At which share of Ga replaced by Cd does Ga2SbP (R3m) have a lattice parameter a of 4.0553 Å? Tolerance 0.0030 Å. Runs use LDA in CP2K. We can compute at 0, 7.14, 12.5 and 25 % and at no other settings.

First calculation at 25 % gives 3.9848 Å. The value from the first run was too low. That run was already at an end of the available settings. So the search moves to the one side left. Next is 7.14 %, with 4.0398 Å. By a straight line through the last two points, the target lies at about 2.1 %. The run at 0 %, the closest setting available, gives 4.0543 Å. That is within the tolerance. We stop here.